The question: which of 14 crystals of space group P-6m2 that contain carbon has a volume per atom of 10.07 Å³, within 0.50 Å³? The volume per atom is calculated with PBE in VASP 6.6.1, for one candidate at a time. For each candidate we already have the mean atomic mass:

<table>
<tr><th>candidate</th><th>mean atomic mass (u)</th></tr>
<tr><td>NaTbC</td><td>64.6</td></tr>
<tr><td>Ti2C5</td><td>22.3</td></tr>
<tr><td>TiC</td><td>29.9</td></tr>
<tr><td>BeBi2C2</td><td>90.2</td></tr>
<tr><td>Si3B2C2</td><td>18.6</td></tr>
<tr><td>TiC3</td><td>21.0</td></tr>
<tr><td>C</td><td>12.0</td></tr>
<tr><td>SrTiC</td><td>49.2</td></tr>
<tr><td>Si3C2</td><td>21.7</td></tr>
<tr><td>NbRu3C</td><td>81.6</td></tr>
<tr><td>Nb3C2</td><td>60.5</td></tr>
<tr><td>NdCdC</td><td>89.6</td></tr>
<tr><td>WC4</td><td>46.4</td></tr>
<tr><td>W5C</td><td>155.2</td></tr>
</table>

For crystals of space group P-6m2 that contain carbon, earlier results link mean atomic mass and volume per atom. Where the mean atomic mass is higher, the volume per atom is mostly larger too. That steers the search.

The first candidate is Nb3C2. Its volume per atom comes out at 13.30 Å³. The result is above the target. We move to TiC, with a lower mean atomic mass of 29.9 u. Its result is 10.18 Å³. The search ends here. This crystal is the one.